**A search by band gap among crystals of space group I-42m that contain sulfur**

Search among 8 crystals of space group I-42m that contain sulfur for a band gap of 2.40 eV, within 0.04 eV. Each band gap is calculated separately, with GLLB-SC in GPAW 26.7.0. The geometries come from an earlier relaxation with PBEsol.

For each candidate the mean atomic mass is available in advance:

```json
[
  {"candidate": "ZrZnCu2S4", "mean atomic mass (u)": 51},
  {"candidate": "Hf3SnS8", "mean atomic mass (u)": 76},
  {"candidate": "Cd4TeSeS2", "mean atomic mass (u)": 90},
  {"candidate": "TiCu4S4", "mean atomic mass (u)": 48},
  {"candidate": "ZnAg2SnS4", "mean atomic mass (u)": 66},
  {"candidate": "Hf3TiS8", "mean atomic mass (u)": 70},
  {"candidate": "ZrHf3S8", "mean atomic mass (u)": 74},
  {"candidate": "KAg2PS4", "mean atomic mass (u)": 52}
]
```

Among crystals of space group I-42m that contain sulfur, earlier results link the two properties. When the mean atomic mass is higher, the band gap is mostly smaller. The choice follows this.

The search begins with Hf3SnS8, whose band gap is 2.04 eV. Since the result is too low, the next candidate has a lower mean atomic mass. This is ZnAg2SnS4, with 66 u. Its result: 1.09 eV. With ZnAg2SnS4 the result got worse, not better. So the mean atomic mass is not the whole story. The search continues. Since the result is too low, the next candidate has a lower mean atomic mass. This is TiCu4S4, with 48 u. Its result: 2.51 eV. From the last two results, a straight line gives a mean atomic mass of about 49 u. The candidate ZrZnCu2S4, at 51 u, is nearest. It gives 2.38 eV. The result is within the tolerance. The search ends with this crystal.